I searched for the pressure at which the calculated band gap of LaScO3 (P3m1) equals 3.59 eV within 0.01 eV. All runs used PBE in Quantum ESPRESSO 7.5. Only a fixed set of settings could be run, namely 0, 3, 6 and 12 GPa.

A first run at 0 GPa resulted in 3.50 eV. At the extreme setting used first, the result came out too low. This left settings on one side only, and the following run, at 3 GPa, gave 3.57 eV.

Since the value moved toward the target but fell short, I went further, to 6 GPa, and obtained 3.63 eV. This search found no suitable setting. For the neighbouring settings 3 GPa and 6 GPa, the results lie on either side of 3.59 eV, each outside the tolerance. I take 3 GPa, at 3.57 eV, as the closest, and linear interpolation suggests about 4.0 GPa.